# Picking a crystal by its mean nearest-neighbour distance from crystals of two elements

The goal is a mean nearest-neighbour distance of 2.7291 Å, to within 0.0400 Å, among 10 crystals of two elements. Candidates are calculated one after another with optB88-vdW in CP2K. The candidates and their known mean atomic mass:

| candidate | structure | mean atomic mass (u) |
|---|---|---|
| Y4Te3 | R-3m | 105.49 |
| TiB2 | P6/mmm | 23.16 |
| MgSe | rock salt | 51.64 |
| AgPt3 | Cu3Au type | 173.28 |
| BaO | rock salt | 76.66 |
| GaN | rock salt | 41.87 |
| SnO2 | C2/c | 50.24 |
| LaPt5 | P6/mmm | 185.72 |
| Al2Ru | Fddd | 51.68 |
| MoO3 | Ama2 | 35.99 |

Among crystals of two elements, a higher mean atomic mass has mostly gone with a larger mean nearest-neighbour distance in earlier results, and the search uses this.

1. First run: TiB2, giving 1.9588 Å.
2. The value falls short of the target, so the next candidate has a higher mean atomic mass. Y4Te3, at 105.49 u, gives 3.0730 Å.
3. The linear estimate is a mean atomic mass of about 80.08 u. Of the remaining candidates, BaO comes closest with 76.66 u, and it gives 2.7880 Å.
4. A straight line through the last two results gives a target mean atomic mass of about 70.70 u. Al2Ru, at 51.68 u, is the closest one left and yields 2.5865 Å.

The search stops here. To reach the target of 2.7291 Å, the crystal should have a mean atomic mass between 51.68 u and 76.66 u. No untried candidate lies in this window. The nearest value came from BaO: 2.7880 Å.